### Selecting from crystals of four elements by formation energy

The question is which of 10 crystals of four elements reaches a formation energy of −0.788 eV/atom, within 0.090 eV/atom. We answer it by calculating one candidate after the other with PBE in Quantum ESPRESSO.

The volume per atom of each candidate is known from earlier calculations and is listed below.

| candidate | structure | volume per atom (Å³) |
|---|---|---|
| NaLaW2O8 | I-4 | 14.365 |
| BaSr3Zr4O12 | Pm | 14.404 |
| Pb4Te2SeS | Pmm2 | 31.967 |
| ScTaPb2S6 | Pmma | 23.099 |
| TiSi2Ge4Sn | P-42m | 24.481 |
| Zr4Mo2BN | P-3m1 | 16.457 |
| Sr2FeNiO6 | P4/mmm | 11.329 |
| Au2AsPO8 | C2 | 15.995 |
| La2AgPbSb4 | P-4m2 | 29.207 |
| Na2YAuI6 | Fm-3m | 43.283 |

We let earlier results for crystals of four elements guide the choice. In those, a larger volume per atom mostly came with a higher formation energy. We begin with TiSi2Ge4Sn, for which the calculation gives 0.196 eV/atom. The result is above the target. We therefore try Au2AsPO8, with a smaller volume per atom of 15.995 Å³, and obtain −0.978 eV/atom. Joining the last two results by a straight line, we expect the target at a volume per atom near 17.368 Å³. The closest remaining candidate is Zr4Mo2BN (16.457 Å³), which gives −0.303 eV/atom. The search stops here without finding the crystal. The rule we followed, together with what we have computed, points to a volume per atom between 15.995 Å³ and 16.457 Å³, but no candidate left to try has a value there. Of the crystals examined, Au2AsPO8 came nearest, with −0.978 eV/atom.